We have 13 crystals that contain germanium and want the one whose effective electron mass is 3.602 mₑ, give or take 0.020 mₑ. Using r2SCAN in VASP, we compute the effective electron mass candidate by candidate.

Earlier calculations give us the band gap of every candidate, listed below.

```
candidate	structure	band gap (eV)
Si3Ge2CN8	Pm	1.894
TiSi2GeO8	P3	4.816
Zn2SiGeAs4	Pc	0.926
Si2GePbO8	P3	2.437
Ge3Sb2Te3S3	Cm	0.437
Ca4GeN4	P2_1/c	1.829
Cs3AgGe4	Pmmn	1.149
GeC	zinc blende	1.895
Ge2SnS6	C2	2.009
MgGeSnS3	P3m1	0.423
Si11Ge	P3m1	0.572
Y3GeN3O2	Fmm2	2.724
Ag2GePbSe4	Ama2	1.173
```

For crystals that contain germanium, earlier results suggest a simple rule: a larger band gap mostly means a larger effective electron mass. We follow it here.

Starting with Ge3Sb2Te3S3, we get 0.174 mₑ. The value is too low. Going to a larger band gap, the next candidate is TiSi2GeO8 at 4.816 eV, giving 3.589 mₑ. So this is the crystal we wanted, and the search ends here.